**Finding a given change in volume per atom among silver-doped crystals**

A change in volume per atom of -1.632 %, within 0.200 %, is sought among 15 silver-doped crystals. The change in volume per atom of each candidate is obtained separately from a PET-MAD-S 1.6 calculation in UPET 0.3.1.

The table below lists the distance to the site's neighbours for each candidate, taken from earlier calculations.

| candidate | crystal structure | defect | mean distance to neighbours (Å) |
|---|---|---|---|
| NaAu2 | cubic Laves | Ag-doped, cell of 24 atoms | 2.765 |
| MgAl7 | R-3m | Ag-doped, cell of 32 atoms | 2.906 |
| HfTiB4 | P6/mmm | Ag-doped, cell of 24 atoms | 2.477 |
| Li2CdAu | Heusler | Ag-doped, cell of 32 atoms | 2.675 |
| PtRu5 | P-6m2 | Ag-doped, +1.5% biaxial strain in the (0001) plane, cell of 24 atoms | 2.746 |
| Mg2Sc | P6_3/mmc | Ag-doped, cell of 24 atoms | 3.170 |
| TiAl3Cu | P3m1 | Ag-doped, cell of 30 atoms | 2.742 |
| AlGaAu | R-3m | Ag-doped, cell of 24 atoms | 2.639 |
| NiPtSiGe | Pmn2_1 | Ag-doped, cell of 32 atoms | 2.667 |
| In | bcc | Ag-doped, cell of 32 atoms | 3.024 |
| LaIn5Ir | P4/mmm | Ag-doped, cell of 28 atoms | 2.855 |
| VMn | CsCl type | Ag-doped, cell of 32 atoms | 2.568 |
| TaAl5CuW | P4/mmm | Ag-doped, cell of 32 atoms | 2.793 |
| Au2Bi | cubic Laves | Ag-doped, cell of 24 atoms | 3.294 |
| KNaLi6Pb2O8 | P1 | Ag-doped, cell of 36 atoms | 2.275 |

Within silver-doped crystals, previous results suggest that a larger distance to the site's neighbours usually comes with a smaller change in volume per atom, so the distance to the site's neighbours serves as a guide.

The first candidate is Ag-doped VMn, with a calculated change in volume per atom of 0.799 %. Since the result lies above the target, the next candidate should have a larger distance to the site's neighbours. The crystal Ag-doped In, with 3.024 Å, gives -1.275 %. By a linear estimate from the last two results, the target corresponds to a distance to the site's neighbours near 3.102 Å. The closest remaining candidate is Ag-doped Mg2Sc (3.170 Å), which yields -1.696 %. With this the result falls inside the tolerance, which identifies the crystal that was looked for.